### The volume per atom of Sn2SeS3 (P3m1) as a function of the pressure

The aim here is to find the pressure at which Sn2SeS3 (P3m1) has a volume per atom of 23.2 Å³, to within 0.1 Å³, using optB88-vdW in CP2K 2026.2. Runs are only possible at the following settings: 0, 1, 2 and 4 GPa.

We start at 0 GPa, which gives 24.6 Å³.

So far the value is too high. Since pressure lowers the volume per atom, the next run moves to the side that this points to, with 1 GPa, and gives 23.8 Å³.

From a linear estimate based on the last two runs, the target lies at about 1.8 GPa. Running at 2 GPa, the nearest available setting, yields 23.2 Å³.

That meets the target: at 2 GPa, the result is 23.2 Å³, after three runs in total.